I search 13 crystals of two elements for an elastic constant C44 of 26.04 GPa, allowing 6.00 GPa. One candidate at a time, I compute the elastic constant C44 with AM05 in Quantum ESPRESSO 7.5.

Here is the mean nearest-neighbour distance of each candidate as known from earlier calculations.

| candidate | mean nearest-neighbour distance (Å) |
|---|---|
| Al2Pt (antifluorite) | 2.5527 |
| ScSe (rock salt) | 2.6988 |
| SnTe (rock salt) | 3.1499 |
| TaN (rock salt) | 2.1861 |
| TaC (rock salt) | 2.2186 |
| GaAs (zinc blende) | 2.4546 |
| HfO2 (fluorite) | 2.1801 |
| Ir2P (antifluorite) | 2.3905 |
| LiAg (CsCl type) | 2.6972 |
| LiPt (CsCl type) | 2.5153 |
| BP (zinc blende) | 1.9587 |
| TiO2 (fluorite) | 2.0679 |
| WO3 (P4/nmm) | 1.8327 |

I choose using a trend from earlier results for crystals of two elements: where the mean nearest-neighbour distance is larger, the elastic constant C44 is mostly lower.

1. My first choice is SnTe, which gives 17.26 GPa.
2. To bring the value up I need a smaller mean nearest-neighbour distance, so I calculate ScSe (2.6988 Å) and find 22.70 GPa.

This crystal is the answer, and I need no further candidates.